For ReSnSeS3 (P3m1), we search for the biaxial strain in the (0001) plane at which the volume per atom equals 20.509 Å³ within 0.040 Å³. All runs use PBE+D3(BJ) in the unnamed plane-wave code. Only -1.5, -0.75, 0, +0.75 and +1.5 % are available as settings for the runs.

We start at 0 % and obtain 20.286 Å³. We know that stretching a crystal usually gives it more volume. With the current value too low, this points to +1.5 %, which yields 20.690 Å³.

A straight line through the last two runs reaches the target at about +0.83 %. The nearest available setting, +0.75 %, gives 20.489 Å³. The result meets the target 20.509 Å³ within the tolerance, and we stop here after three runs.

Here are all the runs from the steps above, listed in the order in which they run.

| strain (%) | volume per atom (Å³) |
|---|---|
| 0 | 20.286 |
| 1.5 | 20.690 |
| 0.75 | 20.489 |